The aim is to find the strain along [0001] under uniaxial stress giving CdSiCS (P3m1) a band gap of 1.104 eV, accurate to 0.009 eV. Each run is an r2SCAN calculation in Quantum ESPRESSO. Before these calculations, all structures had been relaxed using PBEsol. The runs are restricted to -1.5, -1, -0.5 and 0 %. No other settings can be used.

We start at -0.5 %, which gives 1.049 eV.

That falls short of the target. To find out which way to go, we add a run at 0 %, and it gives 0.989 eV.

Drawing a straight line through the last two results puts the target at roughly -0.96 %. We therefore run at -1 %, the closest setting available, and get 1.107 eV.

That is close enough to the target of 1.104 eV, and the search stops after three runs.